For GaInSe2 (R3m), the strain along [11-20] under uniaxial stress that gives a volume per atom of 27.00 Å³ within 0.02 Å³ is determined with SevenNet-l3i5+D3(BJ), using SevenNet. No settings other than 0, +1.2, +2.4 and +3.6 % can be used for runs.

At +3.6 %, a value of 27.18 Å³ is obtained in the first run. Because stretching a crystal usually gives it more volume, and the value so far is too high, the search was moved to +2.4 %. A value of 27.09 Å³ was found. From a straight line through the two most recent results, the target is expected near +1.2 %. At +1.2 %, the closest available setting, 26.99 Å³ is obtained. This is within the tolerance, and the search ends after three runs.